## A search of crystals of four elements for a given density of states near the Fermi level

The task is to find, among 9 crystals of four elements, one with a density of states near the Fermi level of 0.173 states/eV per atom ± 0.020 states/eV per atom. Candidates are calculated one after another with rev-vdW-DF2 in Quantum ESPRESSO. As a guide, the mean atomic mass of each candidate, already known, is listed in the following table.

```
candidate   structure  mean atomic mass (u)
Si3Ge2SnC2       P3m1                    47
CdCu2PbO4        P4mm                    64
GePbTeC          P3m1                   105
ScGaGeTe4         R3m                   100
AlGa2SbN2        P3m1                    53
Ga2CdSiO6       P-6m2                    38
TaReSe2S2       P-6m2                    98
NbMoTe2Se2      P-6m2                   100
TaNbTe2Se2      P-6m2                   114
```

Earlier results for crystals of four elements show that those with a higher mean atomic mass mostly have a higher density of states near the Fermi level. This guides the choice of the next candidate.

Starting with Ga2CdSiO6, the calculated density of states near the Fermi level is 0.069 states/eV per atom. The result lies below the target, which points to a higher mean atomic mass. The next candidate is Si3Ge2SnC2, with 47 u, and it gives 0.187 states/eV per atom. With this the search is complete. This crystal meets the target of 0.173 states/eV per atom within the tolerance.